**Screening the Debye temperature of crystals that contain tin**

To find a crystal with a Debye temperature of 305.80 K within 10.00 K among 12 crystals that contain tin, candidates are calculated one after another with PBE in VASP. Values of the volume per atom, known from earlier calculations, are given for each candidate in the table below.

| candidate | structure | volume per atom (Å³) |
|---|---|---|
| SnTe | rock salt | 33.0 |
| ZnSnO3 | R32 | 11.9 |
| Li2LaSn | Heusler | 21.7 |
| Li2SnTeO6 | R3 | 10.8 |
| Si7SnC8 | Pm | 11.2 |
| GeSn | zinc blende | 30.0 |
| Pd3Sn | Cu3Au type | 16.5 |
| Sr6SnPbO2 | Fm-3m | 28.0 |
| SiSnN2O | Cc | 15.3 |
| HfAl2SnO6 | P4/mmm | 10.3 |
| Si3SnO8 | C2 | 16.4 |
| AlSnAsSe | P4/mmm | 23.0 |

Among crystals that contain tin, a larger volume per atom mostly goes with a lower Debye temperature, according to earlier results. The search uses this trend to pick the next candidate.

The search opens with GeSn, at 247.25 K.

The next candidate, Sr6SnPbO2, has a smaller volume per atom of 28.0 Å³, chosen because the last result was too low. Its result is 278.34 K.

A value that is too low calls for a smaller volume per atom, so AlSnAsSe, whose volume per atom is 23.0 Å³, is calculated next, giving 301.78 K.

With this result the crystal sought is found, and no further candidates are examined.